### Tuning the volume per atom of CaTiO3 (I4/mcm) through the strain along [110] under uniaxial stress

The question addressed by these HSE06 calculations in the unnamed plane-wave code is at which strain along [110] under uniaxial stress the volume per atom of CaTiO3 (I4/mcm) equals 11.16 Å³, within a tolerance of 0.01 Å³. Only the settings -1.5, -0.75, 0, +0.75 and +1.5 % were available for the runs.

The search begins at 0 %, with a result of 11.11 Å³. At this point the result is too low. It is known that stretching a crystal usually gives it more volume. This points the search toward +0.75 %, where the value is 11.16 Å³. This meets the target of 11.16 Å³ within the tolerance, so the search stops after two runs.